### Selecting from crystals that contain antimony by mean nearest-neighbour distance

Among 10 crystals that contain antimony, we look for one with a mean nearest-neighbour distance of 2.509 Å within 0.009 Å, calculating candidates one at a time with MACE-MPA-0 in MACE. For all candidates, the mean atomic mass is known beforehand and listed below.

| candidate | structure | mean atomic mass (u) |
|---|---|---|
| VFeSb | half-Heusler | 76.2 |
| LuNiSb | half-Heusler | 118.5 |
| AlGaIn2Sb4 | Pmm2 | 101.7 |
| AuPd2SnSb | P3m1 | 130.1 |
| NiSb | P6_3/mmc | 90.2 |
| AlGaInSb3 | P3m1 | 96.1 |
| HgSbTe2 | P-6m2 | 144.4 |
| AlGa4In3Sb8 | Cm | 101.5 |
| SrSb2O6 | P-31m | 47.5 |
| In3SbAsP | Cm | 95.4 |

Among crystals that contain antimony, a higher mean atomic mass has mostly gone with a larger mean nearest-neighbour distance in earlier results. The choice is guided by this.

The search begins with LuNiSb, with a mean nearest-neighbour distance of 2.709 Å.

Since the result is too high, we turn to a lower mean atomic mass and take AlGaInSb3 (96.1 u). It gives 2.711 Å.

Against the rule of thumb, AlGaInSb3 moved the result away from the target. The mean atomic mass is evidently not the only factor, and the search goes on. A lower mean atomic mass should lower the result, so VFeSb (76.2 u) is calculated next, giving 2.508 Å.

This is the crystal sought, and the search ends.